### The effective hole mass of crystals that contain nitrogen and the search for a target value

In this section I try to find which of 15 crystals that contain nitrogen has an effective hole mass of 0.970 mₑ to within 0.030 mₑ, calculating the effective hole mass of one candidate after another with r2SCAN in VASP 6.6.1. All calculations were done on structures that had previously been relaxed with PBEsol.

The following table summarises the minimum direct gap of each candidate as known from earlier calculations.

| candidate | structure | minimum direct gap (eV) |
|---|---|---|
| YGa2N3 | Cm | 1.69 |
| YScGaN3 | Imm2 | 2.07 |
| AlBAsN | R3m | 1.01 |
| ScAl2GaN4 | P4mm | 1.17 |
| YAl4N5 | R-3m | 1.68 |
| YInN2 | P-4m2 | 1.86 |
| YGaN2 | Pmc2_1 | 1.69 |
| ScInN2 | P2/m | 1.84 |
| Y5GaN6 | P-6m2 | 1.36 |
| YSc3InN5 | R3m | 1.69 |
| ScAlN2 | P2/m | 1.07 |
| Lu2InN3 | I4/mmm | 1.33 |
| In3BN4 | P3m1 | 0.44 |
| AlB4N5 | R3m | 4.45 |
| Sc2InBN4 | R-3m | 2.39 |

Earlier results for crystals that contain nitrogen show that those with a larger minimum direct gap mostly also have a larger effective hole mass, and this trend was used to guide the choice of candidates.

Starting with YAl4N5, the effective hole mass comes out as 0.479 mₑ. This is too low, so the next candidate should have a larger minimum direct gap: Sc2InBN4, with a minimum direct gap of 2.39 eV, which gives 0.736 mₑ. Since the result is too low, I chose a crystal with a larger minimum direct gap next, namely AlB4N5 (4.45 eV), and it gives 0.958 mₑ. Since this result lies within the tolerance, this crystal is the one being looked for, and the search was complete after three runs.